## Finding a crystal with a wanted ionisation energy among films with (10-10) faces

We want to find, among 10 films with (10-10) faces, one with an ionisation energy of 6.76 eV give or take 0.07 eV. Each candidate is calculated in turn using VASP 6.6.1 with SCAN. The structures used here were relaxed beforehand with PBEsol. The table below lists the band gap of each candidate, taken from earlier calculations.

```json
[
  {"candidate": "ScAl5SeC3S2(10-10)", "crystal structure": "–", "film": "10 Å, Sc at the surface", "band gap (eV)": 1.806},
  {"candidate": "KTlCl2(10-10)", "crystal structure": "P-3m1", "film": "15.0 Å", "band gap (eV)": 4.130},
  {"candidate": "Al6SeC3S2(10-10)", "crystal structure": "–", "film": "10 Å, Al at the surface", "band gap (eV)": 1.857},
  {"candidate": "CdPbS2(10-10)", "crystal structure": "R-3m", "film": "4.6 Å", "band gap (eV)": 1.562},
  {"candidate": "LiIO3(10-10)", "crystal structure": "P6_3", "film": "9.4 Å", "band gap (eV)": 4.230},
  {"candidate": "AlAs(10-10)", "crystal structure": "wurtzite", "film": "6.9 Å", "band gap (eV)": 1.831},
  {"candidate": "Al5InSeC3S2(10-10)", "crystal structure": "–", "film": "10 Å, In at the surface", "band gap (eV)": 1.140},
  {"candidate": "SiGe(10-10)", "crystal structure": "wurtzite", "film": "13.6 Å, H-capped", "band gap (eV)": 0.929},
  {"candidate": "Al6SbAs5(10-10)", "crystal structure": "P31m", "film": "6.1 Å", "band gap (eV)": 0.954},
  {"candidate": "AlSb(10-10)", "crystal structure": "wurtzite", "film": "11.3 Å", "band gap (eV)": 1.194}
]
```

Previous results for films with (10-10) faces show ionisation energy mostly increasing with band gap, so the candidates are chosen with that in mind.

1. The first candidate is ScAl5SeC3S2(10-10), and its ionisation energy comes out at 3.46 eV.
2. That is too low, so we move to a crystal with a larger band gap: LiIO3(10-10), at 4.230 eV. It gives 6.80 eV.

LiIO3(10-10) comes out at 6.80 eV, close enough to 6.76 eV. That completes the search in two runs.